Biaxial strain in the (0001) plane needed for a target density in LaAuGe (P6_3mc)

Target: a density of 9.559 g/cm³ for LaAuGe (P6_3mc), within 0.010 g/cm³. Setting varied: biaxial strain in the (0001) plane. Method: r2SCAN in VASP 6.6.1. The data set covers -1.5, -0.75, 0, +0.75 and +1.5 % and no other settings.

First run: at +0.75 %, 9.422 g/cm³. The last value was too low. It is known that stretching a crystal usually lowers its density. The next run therefore uses −0.75 %, and the result is 9.514 g/cm³. Drawing a straight line through the last two results puts the target near −1.48 %. The closest setting we can use is −1.5 %. The result is 9.563 g/cm³. This is close enough to 9.559 g/cm³. The search is complete.